Dependence of the heat capacity at 300 K of ZnTe (zinc blende) on the share of Te replaced by O

The aim here is to find the share of Te replaced by O that gives ZnTe (zinc blende) a heat capacity at 300 K of 20.1 J/(K·mol of atoms) within 0.2 J/(K·mol of atoms). All calculations were done with PBEsol in VASP. Only 0, 25, 75 and 100 % can be used as settings.

Starting at 75 %, I obtain 22.3 J/(K·mol of atoms).

Because the result is too high and a single point gives no direction, the next run was at 25 %. It yields 23.8 J/(K·mol of atoms).

The last step went in the wrong direction, so I moved to the other side, to 100 %. It gives 20.1 J/(K·mol of atoms).

That is close enough to the target of 20.1 J/(K·mol of atoms), and no further runs were needed.